Screening films with (010) faces for a prescribed ionisation energy

This search goes through 12 films with (010) faces to find an ionisation energy of 4.19 eV within 0.10 eV. The calculations use PBE in CP2K 2026.2, one candidate at a time. All crystal structures had previously been relaxed using PBEsol. The band gap of each candidate is known from earlier calculations. The values are listed below.

| candidate | crystal structure | film | band gap (eV) |
|---|---|---|---|
| YSc3InN5(010) | Imm2 | 4.6 Å | 1.06 |
| LaSbO4(010) | Pbcn | 19.4 Å | 2.62 |
| SiO2(010) | Pna2_1 | 7.0 Å | 3.62 |
| In3SbAsP(010) | Imm2 | 4.4 Å | 1.01 |
| KLaC2O6(010) | C2/m | 5.0 Å | 4.00 |
| BaSeO3(010) | P2_1/m | 5.6 Å | 4.44 |
| Sn2Sb2Te4Se(010) | Cm | 6.1 Å | 0.51 |
| TaAlO4(010) | C2/c | 15.0 Å | 3.10 |
| KHS(010) | P2_1/m | 7.3 Å | 3.02 |
| SiGe5(010) | Imm2 | 18.0 Å, H-capped | 0.59 |
| AlGaInN3(010) | Cm | 8.1 Å | 1.12 |
| Si2Ge3Sn(010) | Imm2 | 12.1 Å, H-capped | 0.69 |

Earlier results for films with (010) faces show that those with a larger band gap mostly have a higher ionisation energy. This guides the choice among the candidates.

For In3SbAsP(010), the first candidate, the ionisation energy is 4.81 eV. Too high a result calls for a smaller band gap. The candidate Sn2Sb2Te4Se(010), at 0.51 eV, gives 4.25 eV. This value is within the tolerance. The search ends with this crystal, after two runs.